Using thickness of a film with (001) faces to steer NaBr (rock salt) toward a chosen band gap

The aim is to find the thickness of a film with (001) faces at which NaBr (rock salt) has a band gap of 4.164 eV, to within 0.007 eV. The runs use PBE in VASP 6.6.1. We can only run the calculations at 6, 9.1, 12.1 and 15.1 Å.

Run one is at 12.1 Å. It gives 4.185 eV.

That is too high. One run does not show which way to go, so a second run follows at 15.1 Å. It gives 4.162 eV. That is within the tolerance, and the search ends after two runs.